It is to be determined which of 11 crystals that contain indium reaches a mean nearest-neighbour distance of 2.44 Å, with a tolerance of 0.02 Å. The calculations are run one candidate at a time in the unnamed plane-wave code, with r2SCAN+D3(BJ)+SOC. The candidates are listed with their known mean atomic mass.

| candidate | mean atomic mass (u) |
|---|---|
| Cs2InAgBr6 (Fm-3m) | 96.8 |
| AlInP2 (Pmn2_1) | 50.9 |
| InP (R-3m) | 72.9 |
| InPt3 (Cu3Au type) | 175.0 |
| GaIn3P4 (Cm) | 67.3 |
| Cs2InAgI6 (Fm-3m) | 125.0 |
| InAlN2 (Pmn2_1) | 42.5 |
| In4TeSeS2 (P3m1) | 91.2 |
| InAg6Sn (Pmm2) | 110.1 |
| Cs2InAgF6 (Fm-3m) | 60.2 |
| InAlSb2 (Pmn2_1) | 96.3 |

Among crystals that contain indium, a higher mean atomic mass has mostly been found together with a larger mean nearest-neighbour distance in earlier results. The choice of the next candidate was guided by this.

First, In4TeSeS2 is tried, giving 2.64 Å. With the result above the target, GaIn3P4 is calculated next, as its mean atomic mass of 67.3 u is lower. This yields 2.45 Å. Since the result lies within the tolerance of the target, the search among the crystals is ended here, after two runs.